The question for CoNi4Si10 (I4/m) is which pressure puts its density at 5.19 g/cm³, allowing 0.01 g/cm³ either way. We find out with PBEsol calculations in SIESTA 5.4.2. The settings available for the runs were 0, 2.5, 5 and 10 GPa, and no others.

The first run, at 0 GPa, gives 4.93 g/cm³. The value so far is too low. Since pressure raises the density, the next setting should lie on the side that corrects this, so we try 5 GPa, which gives 5.07 g/cm³. A linear estimate from the last two runs puts the target near 9.3 GPa, so we run at 10 GPa, the closest setting available, and get 5.20 g/cm³. Since the result now agrees with the target within the tolerance, no further runs are needed.

For reference, every run from this section is collected in the following table, in the order it was carried out.

```
pressure (GPa)  density (g/cm³)
0                          4.93
5                          5.07
10                         5.20
```